## Adjusting thickness of a hydrogen-capped film with (001) faces in Ge (diamond) until the ionisation energy matches the target

Goal: an ionisation energy of 4.721 eV for Ge (diamond), within 0.020 eV, by tuning the thickness of a hydrogen-capped film with (001) faces. Calculations: PBEsol in GPAW. Runs are possible at 5.7, 7.1, 8.5 and 10 Å and at no other setting.

At 7.1 Å the result is 4.935 eV. That is too high, and one run does not tell me which way to go, so I made a second run at 8.5 Å. It gives 4.797 eV. Right direction, not far enough. Next is 10 Å, further on, which gives 4.710 eV. That matches 4.721 eV within tolerance. Done.

Here are all the runs described above, in the order I made them.

\begin{tabular}{lr}
\hline
thickness (Å) & ionisation energy (eV) \\
\hline
7.1 & 4.935 \\
8.5 & 4.797 \\
10 & 4.710 \\
\hline
\end{tabular}